We vary the biaxial strain in the (001) plane for KMnP (P4/nmm). The goal is a density of states near the Fermi level of 0.64 states/eV per atom, within 0.01 states/eV per atom. The calculations use PBE in GPAW. Settings in between cannot be run. The allowed settings are -3, -1.5, 0, +1.5 and +3 %.

A first run at 0 % gives 0.74 states/eV per atom. Too high so far. A single run cannot show the direction. We therefore try -1.5 %, which gives 0.70 states/eV per atom. The last two runs give a linear estimate of about -3.7 %. The nearest available setting is -3 %. There we get 0.64 states/eV per atom. The value lies within the tolerance. We stop after three runs.

All runs just described are gathered in the table below. Read it from top to bottom to follow the order of the work.

```
strain (%)  DOS within 0.2 eV of the Fermi level (states/eV per atom)
0                                                                0.74
-1.5                                                             0.70
-3                                                               0.64
```